Selection of a crystal by density among crystals that contain indium

The task is to find which of 16 crystals that contain indium has a density of 13.846 g/cm³, within 0.200 g/cm³. The density is calculated for one candidate at a time with r2SCAN in GPAW.

The mean atomic mass of each candidate is already known and is listed below.

\begin{tabular}{lr}
\hline
candidate & mean atomic mass (u) \\
\hline
InSn3 (Fm-3m) & 117.7 \\
In4AsP3 (P-43m) & 78.4 \\
Al2InP3 (P3m1) & 43.6 \\
AlIn2PN2 (I-4m2) & 52.6 \\
In2Ni6BiSb (Pmm2) & 91.3 \\
ZnIn2Se4 (I-42m) & 87.3 \\
In2BP3 (I-4m2) & 55.6 \\
InW (CsCl type) & 149.3 \\
InBr3 (R-3c) & 88.6 \\
Sc3AlInN5 (Cm) & 34.7 \\
ScIn3N4 (Pc) & 55.7 \\
In2Ni (antifluorite) & 96.1 \\
Al2In4B2Sb3As5 (Amm2) & 79.7 \\
In2AsP (P4/mmm) & 83.9 \\
LiIn3As2Se2 (P-4m2) & 82.4 \\
Cs2InAgCl6 (Fm-3m) & 70.1 \\
\hline
\end{tabular}

The selection uses a trend from earlier results for crystals that contain indium: where the mean atomic mass is higher, the density is mostly higher.

Al2InP3 is calculated first and gives 3.263 g/cm³. Since the value is below the target, InW is chosen next for its higher mean atomic mass of 149.3 u. It yields 13.912 g/cm³. This crystal is the one sought, and the search ends.